ZnSe (zinc blende): adjusting biaxial strain in the (001) plane to reach a set band gap

Goal: a band gap of 0.981 eV (within 0.010 eV) for ZnSe (zinc blende), reached by changing the biaxial strain in the (001) plane. Calculations were done with PW91 in VASP 6.6.1. Runs were only possible at 0, +0.75, +1.5 and +2.25 %.

At 0 %, the first calculation gave 1.143 eV. After the first run at the end of the range gave too high a value, the only settings left were on one side of it. We ran +1.5 % next. The result was 1.019 eV. A linear estimate from the last two runs gave about +1.96 %. At +2.25 %, the nearest available setting, the result was 0.960 eV. Neither +1.5 % nor +2.25 % gave a result within the tolerance, although 0.981 eV lay between their results and no setting exists between them. The nearer one was +2.25 %, at 0.960 eV. Interpolating linearly gave roughly +1.98 % for the target.